To determine which of 11 crystals of space group P4/mmm has a band gap of 1.107 eV (tolerance 0.200 eV), successive HSE06+D3(BJ) calculations were performed in VASP 6.6.1, one candidate at a time. The geometries were taken from earlier relaxations performed with PBEsol. The mean atomic mass of every candidate is known in advance and is given in the following table.

```
candidate	mean atomic mass (u)
AgAu2N	128.95
KNa2AuO	59.61
Cs2NaLaBr2Cl4	72.93
Li4SeS	23.13
Ca2SO	32.05
Rb2AgSbI6	116.20
La2AlGaO6	47.05
Rb2AuSbI6	125.11
Cs2SnPbI6	135.31
K2GeSnCl6	48.22
Mg3ZnO4	25.29
```

For crystals of space group P4/mmm, previous calculations indicate that those with a higher mean atomic mass mostly have a smaller band gap, and the next candidate was chosen on this basis.

For the first candidate, Ca2SO, the calculation gave 3.541 eV. Since the value was too high, KNa2AuO was calculated next, its mean atomic mass of 59.61 u being higher. The result was 1.625 eV. A straight line through the last two results places the target at a mean atomic mass of about 67.06 u. Of the remaining candidates, Cs2NaLaBr2Cl4 (72.93 u) comes closest, and it gave 4.396 eV. Cs2NaLaBr2Cl4 did not follow the expected trend and moved the result away from the target. Since the mean atomic mass evidently does not account for everything, further candidates were calculated. To lower the value, a candidate with a higher mean atomic mass was selected. Cs2SnPbI6, with 135.31 u, gave 1.196 eV. As the value lies within the tolerance, this is the crystal sought, found after four runs.